## Locating a prescribed formation energy within crystals that contain titanium

This search runs through 9 crystals that contain titanium one at a time, calculating the formation energy with PBE+D3(BJ) in VASP, until one gives -0.627 eV/atom within 0.040 eV/atom. Known values of the volume per atom, from previous calculations, for all candidates:

| candidate | volume per atom (Å³) |
|---|---|
| TiPt3Se2S6 (P3m1) | 18.5 |
| TiMoTe3S (P3m1) | 23.1 |
| TiRe2WTe8 (Pm) | 24.1 |
| LiTi3S6 (P-3m1) | 16.8 |
| Ti2W2Se5S3 (P3m1) | 19.4 |
| Ti2AlPd3I2 (I-4m2) | 20.6 |
| HfTiTe10 (Amm2) | 31.1 |
| TiSn3Se8 (C2/m) | 24.3 |
| TiS2 (P6_3mc) | 18.5 |

Among crystals that contain titanium, a larger volume per atom has mostly gone with a higher formation energy in earlier results. The search uses this as a guide.

The calculation for TiSn3Se8 comes first and yields -0.517 eV/atom. Above target, so the next candidate is TiMoTe3S, with a smaller volume per atom of 23.1 Å³. It gives -0.614 eV/atom. The crystal meets the criterion, so no further candidate is needed. Total: two runs.